The strain normal to the plane of Ge2N2O (Cmc2_1) should come to 0.28 % (tolerance 0.03 %). The biaxial strain in the (001) plane is varied, and each setting is calculated with PET-OMat-S in UPET 0.3.1. Calculations are limited to -1.6, -0.8, +0.8 and +1.6 %.

At -1.6 % the result is 0.34 %. So far the value is too high. Known from physics: a crystal that is stretched in a plane usually gets thinner across it. Next run uses -0.8 % and gives 0.19 %. Neither -1.6 % nor -0.8 % comes within the tolerance, though 0.28 % lies between their results and no setting lies between them. Nearest: -1.6 %, with 0.34 %. Drawing a straight line between the results gives about -1.28 %.